The question was which of 11 crystals of space group R3m has a shear modulus of 48 GPa, within 2 GPa. The shear modulus had to be calculated with PBE+D3 in SIESTA 5.4.2 for one candidate at a time. For each candidate, the mean nearest-neighbour distance has been calculated previously and is given in the following table.

```
candidate	mean nearest-neighbour distance (Å)
Al2AsP	2.408
Mg2PCl	2.482
MgSnN2	2.075
Mg2SeS	2.492
NaAgBrCl	2.835
GaInS2	2.468
Mg2PBr	2.512
K4ZnAsP	2.861
Sb2TeSeS	2.899
MgHgS2	2.483
Al2PN	2.040
```

To choose the next candidate, I relied on earlier results for crystals of space group R3m: those with a larger mean nearest-neighbour distance mostly show a lower shear modulus.

1. The search began with MgHgS2, which gave 15 GPa.
2. As the value was too low, I moved to Al2PN, whose mean nearest-neighbour distance of 2.040 Å is smaller. It gave 55 GPa.
3. From a linear estimate through the last two results, a mean nearest-neighbour distance of about 2.118 Å would be needed. The nearest candidate left was MgSnN2, at 2.075 Å, giving 49 GPa.

This crystal is therefore the one sought, found after three runs.